Goal for ZrGeO4 (I4_1/a): find the pressure that gives a lattice parameter c of 10.4253 Å, to within 0.0100 Å. Runs are done in UPET at the PET-OMAD-S level. We can set up runs at 0, 5, 10 and 15 GPa and at no other setting.

At 0 GPa the result is 10.5274 Å. Current value too high. As pressure usually shortens the lattice parameters, 5 GPa is the setting to try now. It gives 10.4250 Å. This meets the target of 10.4253 Å. Search ends.